Target: a minimum optical phonon frequency of 196.54 cm⁻¹ for Ru (hcp), with a tolerance of 0.50 cm⁻¹. The setting to vary is the pressure, and the calculations use PET-MAD-S 1.6 in UPET. The settings available for the runs are 0, 2, 4, 6 and 8 GPa, and no others.

First setting: 0 GPa. Result: 187.63 cm⁻¹. The value from the first run, made at the extreme setting, is too low. With only one direction left, we take 4 GPa next. The result is 192.28 cm⁻¹. A linear estimate based on the last two runs gives 7.7 GPa. Next is 8 GPa, the closest available setting, with a result of 196.79 cm⁻¹. That is within the tolerance, and the search ends after three runs.